This section determines, by r2SCAN calculations in VASP, the pressure that brings the mean nearest-neighbour distance of KCdCO3F (P-6m2) to 1.734 Å within 0.001 Å. Only the settings 0, 1.5, 3 and 6 GPa can be computed.

Run 1: at 0 GPa, result 1.763 Å. Present result: too high. Relevant relation: pressure usually brings the atoms closer together. Next setting: 1.5 GPa. Result at 1.5 GPa: 1.754 Å.

Assuming a straight line through the last two results, the target lies near 4.8 GPa. The run is made at the closest available setting, 6 GPa, and gives 1.733 Å. With this result the target of 1.734 Å is reached within the tolerance, and the search stops.

The following table lists each run described above, in the order performed.

| pressure (GPa) | mean nearest-neighbour distance (Å) |
|---|---|
| 0 | 1.763 |
| 1.5 | 1.754 |
| 6 | 1.733 |